The question is which biaxial strain in the (001) plane brings the density of InBi3Se3S3 (R3m) to 6.99 g/cm³, within 0.01 g/cm³. Calculations with PBE+D3(BJ) in VASP 6.6.1 answer it. The available settings are -2, -1, 0, +1 and +2 %. No others can be run.

First setting: 0 %. Result: 6.86 g/cm³. So far the result is too low. Since stretching a crystal usually lowers its density, the next setting is -2 %. It gave 7.00 g/cm³. This matches the target within the tolerance. The search ends here.